I looked for the biaxial strain in the (0001) plane at which the mean nearest-neighbour distance of HfSeS (P3m1) reaches 2.588 Å, within 0.002 Å, by calculating it with r2SCAN+D3(BJ) in GPAW. Only -1.5, 0, +1.5 and +3 % can be used as settings.

The first run, at +1.5 %, gives 2.605 Å. The value so far is too high. Since stretching a crystal usually moves its atoms apart, I moved to 0 %, which gave 2.593 Å.

Since the last step did not go far enough, I moved on to −1.5 % and obtained 2.581 Å. The neighbouring settings −1.5 % and 0 % give results on either side of the target of 2.588 Å, and no setting between them is available. Neither result lies within the tolerance. The closest is 0 %, with 2.593 Å, and a straight line through both results meets the target near −0.6 %.